# Screening crystals of space group R3 for a target density

Search among 10 crystals of space group R3 for a density of 4.247 g/cm³, tolerance 0.100 g/cm³. Method: PET-OMAD-S in UPET, one candidate per run.

The table lists the known mean atomic mass of each candidate.

| candidate | mean atomic mass (u) |
|---|---|
| HfSi5C6 | 32.6 |
| Pd4Si3Ge | 72.8 |
| ZrSi5C6 | 25.3 |
| BaSr2Al3Si3H3 | 40.1 |
| Ga2InN3 | 49.4 |
| TiSi5C6 | 21.7 |
| Li2TiMoO6 | 25.4 |
| Si5GeSnC5 | 32.7 |
| Li2TaVS6 | 43.8 |
| Sr3Ga3SiGe2H3 | 54.0 |

For crystals of space group R3, earlier results show a trend: those with a higher mean atomic mass mostly have a higher density. The search uses this.

Run 1 is TiSi5C6. The density comes out at 3.341 g/cm³.

Too low. We choose HfSi5C6, with a higher mean atomic mass of 32.6 u. It gives 4.855 g/cm³.

The last two results, on a straight line, point to a mean atomic mass of about 28.2 u. Li2TiMoO6 (25.4 u) is nearest and gives 4.235 g/cm³.

Result accepted: Li2TiMoO6, with 4.235 g/cm³. Total: three runs.